# Finding a target formation energy among crystals that contain zinc

Goal: a formation energy of −2.356 eV/atom, to within 0.080 eV/atom. The candidates are 9 crystals that contain zinc. r2SCAN calculations in VASP 6.6.1 are run for one at a time. The mean nearest-neighbour distance of every candidate is known from earlier calculations. Here they are.

| candidate | structure | mean nearest-neighbour distance (Å) |
|---|---|---|
| HfZn4SiO8 | I-4 | 1.83 |
| LaZn | CsCl type | 3.25 |
| MgZnS2 | P4/mmm | 2.56 |
| Zn2Hg2Se3S | Pm | 2.46 |
| Ca2ZnH6 | I4/mmm | 1.97 |
| Zn2BeF6 | C222 | 1.70 |
| MgZn2Te3 | P-3m1 | 2.89 |
| Mg3Zn3As4 | P-42m | 2.58 |
| MgZnPbSe3 | P3m1 | 2.59 |

The choice is guided by earlier results. In crystals that contain zinc, a larger mean nearest-neighbour distance mostly comes with a higher formation energy.

First up: MgZnS2, with a formation energy of −1.167 eV/atom. Above target, so the search turns to a smaller mean nearest-neighbour distance. HfZn4SiO8 has 1.83 Å and gives −2.326 eV/atom. It meets the tolerance. This crystal is the answer, found after two runs.